The task: find the biaxial strain in the (001) plane at which BaCl2 (Pnma) has a minimum direct gap of 6.22 eV, within 0.02 eV. We use HSE06@PBE in GPAW for each run. The crystal structures were relaxed beforehand with a different method, PBEsol. Pick from -3.6, -2.4, -1.2 and 0 %. Those are the only settings we can run.

The first run, at -3.6 %, gives 6.01 eV.

The first run sat at one end of the settings, and the value was too low. There is nowhere to go but the other way. So the next run uses -1.2 %, which gives 6.23 eV.

This is close enough to the target of 6.22 eV, and we stop after two runs.